At what share of Pb replaced by Cd does Pb2SeS (P4/mmm) have a volume per atom of 26.422 Å³, within 0.300 Å³? This is determined by calculation, using r2SCAN in VASP 6.6.1. Runs are limited to 0, 25, 50, 75 and 100 %, and no intermediate settings are available.

The initial run was made at 0 % and gave 28.120 Å³.

Because the first setting was at the edge of the range and its value was too high, the remaining settings all lie in one direction. 25 % follows and returns 26.558 Å³.

That is close enough to the target, and the search stops at this point.